# Picking a crystal by its band gap from crystals of space group R3m that contain selenium

Among 8 crystals of space group R3m that contain selenium, which reaches a band gap of 0.99 eV to within 0.02 eV? VASP 6.6.1 calculations with SCAN, one candidate at a time, will tell. Before the property calculations, each structure was relaxed with PBEsol. The mean atomic mass of each candidate, known beforehand, is listed below.

| candidate | mean atomic mass (u) |
|---|---|
| Hg5Te3Se2 | 154.37 |
| GePbTeSe | 121.60 |
| AuBiTeSe | 153.13 |
| Pb7Se3S4 | 129.68 |
| Hg2TeSe | 151.94 |
| CdSnSeS | 85.54 |
| SnPbTeSe | 133.12 |
| NaSbTeSe | 87.83 |

Among crystals of space group R3m that contain selenium, a higher mean atomic mass has mostly gone with a smaller band gap in earlier results, and the search uses this.

The first candidate is Hg2TeSe, with a band gap of 0.00 eV.

The result is below the target. We move to a lower mean atomic mass and take NaSbTeSe (87.83 u), which gives 0.98 eV.

This crystal is the one sought, and the search ends here.